Calculations with PBE in VASP are used to find out at which biaxial strain in the (001) plane the volume per atom of Fe5Co3 (Cmmm) equals 11.573 Å³, within 0.020 Å³. Only the following settings are available for runs: -1.5, -0.75, 0, +0.75 and +1.5 %.

The run at 0 % comes first and gives 11.461 Å³.

At this stage the value is too low. Physics helps with the next step: stretching a crystal usually gives it more volume. We therefore choose +0.75 %, which gives 11.573 Å³. This result is close enough to the target of 11.573 Å³, and we stop here after two runs.